## Screening crystals of space group P4mm for a target minimum direct gap

In this protocol the minimum direct gap of 8 crystals of space group P4mm is calculated one crystal after the other with LDA in SIESTA until one of them reaches 3.5 eV within 0.1 eV. The crystal structures were taken from an earlier relaxation with r2SCAN. To guide the search, we use the mean atomic mass, which is known for each candidate and is shown below.

| candidate | mean atomic mass (u) |
|---|---|
| ZrTiPb2O6 | 65 |
| ZnSn2Pb3Se6 | 117 |
| SrZrO3 | 45 |
| ZnSn2Pb3S6 | 93 |
| ZrSnO3 | 52 |
| CaZrO3 | 36 |
| Pb2TeSe | 155 |
| PbZrO3 | 69 |

Since earlier results for crystals of space group P4mm show a smaller minimum direct gap mostly accompanying a higher mean atomic mass, this relation serves as a guide in the search.

For ZrSnO3, with which the search opens, the result is 2.1 eV.

This is too low, so the next candidate should have a lower mean atomic mass. We choose CaZrO3, whose mean atomic mass is 36 u, and obtain 3.7 eV.

From the last two results on a straight line, the target lies at about 38 u in mean atomic mass. The run on SrZrO3 (45 u) gives 3.5 eV.

The crystal therefore matches the target within the tolerance and is the one the search was looking for.